Among 15 crystals that contain indium, which reaches a shear modulus of 24.34 GPa to within 3.00 GPa? Calculations with UPET 0.3.1 at the PET-OMAD-S level, one crystal at a time, decide it. Below are the volumes per atom of the candidates, as found in earlier calculations.

| candidate | structure | volume per atom (Å³) |
|---|---|---|
| Sc6AlInN8 | P-42m | 13.8 |
| La3InN | Pm-3m | 26.5 |
| Nb3InN4 | Pm-3m | 11.0 |
| AlGa3In8P12 | P1 | 23.6 |
| HfInC2 | P2/m | 12.9 |
| In4CuAg | I422 | 20.5 |
| GaInN2 | P4/nmm | 11.1 |
| LuScInN3 | Imm2 | 12.2 |
| AlGa2In2As5 | Imm2 | 24.9 |
| AlInBi2 | P3m1 | 34.9 |
| Ga2In2As3N | Fmm2 | 21.7 |
| AlGaIn2Sb2As2 | Cm | 28.4 |
| AlInSe3 | R-3 | 22.8 |
| Cs2InAgI6 | P4/mmm | 40.3 |
| Ga5InAs2P4 | P1 | 21.8 |

Following earlier results for crystals that contain indium, in which a larger volume per atom mostly came with a lower shear modulus, the choice is made accordingly.

Starting with Cs2InAgI6, the shear modulus comes out as 9.23 GPa. Since the value is too low, we pick AlInBi2 with its smaller volume per atom (34.9 Å³) and obtain 15.72 GPa. A straight line through the last two results puts the target at a volume per atom of about 27.7 Å³. Closest among those left is AlGaIn2Sb2As2 (28.4 Å³), which gives 25.05 GPa. This lies close enough to the target of 24.34 GPa, which makes this crystal the answer.